We want the strain along [100] under uniaxial stress at which Sn (I4/mmm) has a Fermi velocity of 14.67 ×10⁵ m/s, to within 0.01 ×10⁵ m/s. The runs use WC+SOC in Elk 10.4.9. Before these calculations, the structures had been relaxed with r2SCAN. The available settings are -3.6, -2.4, -1.2 and 0 %. There are no runs at any other setting.

First run, at 0 %: 14.45 ×10⁵ m/s. Too low at an extreme setting means the search can only move one way. The next run uses -2.4 % and returns 14.61 ×10⁵ m/s. A linear estimate from the last two runs gives about -3.3 %. The closest available setting is -3.6 %, and it gives 14.67 ×10⁵ m/s. Inside the tolerance. The search finishes after three runs.